Out of 9 point defects in crystals that contain tin, one is sought whose defect formation energy equals 2.33 eV within 0.20 eV. The defect formation energy is computed candidate by candidate with r2SCAN in GPAW.

The starting point is the outward shift of the neighbours of each candidate, taken from earlier calculations. The table lists them.

| candidate | crystal structure | defect | mean outward shift of neighbours (Å) |
|---|---|---|---|
| Si3SnO8 | Cmmm | Si vacancy (site 1 of 2), cell of 23 atoms | 0.15 |
| YAuSn | half-Heusler | Y-on-Au antisite, cell of 24 atoms | 0.11 |
| Si10Ge12SnPb | P1 | Si vacancy (site 5 of 10), cell of 23 atoms | -0.29 |
| Si4SnC5 | I-4 | Sn-on-C antisite (next to 4 Si), cell of 40 atoms | 0.39 |
| Si6GeSn | R3m | Ge vacancy, cell of 31 atoms | -0.37 |
| ZrSnS4 | Imma | S vacancy (next to 1 Sn and 2 Zr), cell of 23 atoms | 0.08 |
| Ge4SnTe3Se2 | Cm | Te vacancy (site 1 of 3), cell of 29 atoms | -0.30 |
| Si5Ge6Sn | Pm | Si-on-Ge antisite (site 6 of 6), cell of 24 atoms | -0.03 |
| Si2GeSnO8 | Immm | O vacancy (next to 2 Si), cell of 35 atoms | 0.15 |

For point defects in crystals that contain tin, those with a larger outward shift of the neighbours have mostly shown a higher defect formation energy in earlier results. The choice of the next candidate follows this pattern.

The search starts with the Si vacancy in Si10Ge12SnPb, which gives 2.57 eV. This result is too high. A crystal with a smaller outward shift of the neighbours is taken next. This is the Te vacancy in Ge4SnTe3Se2, with an outward shift of the neighbours of -0.30 Å, and it gives 2.37 eV. It meets the target of 2.33 eV within the tolerance. The search ends after two runs.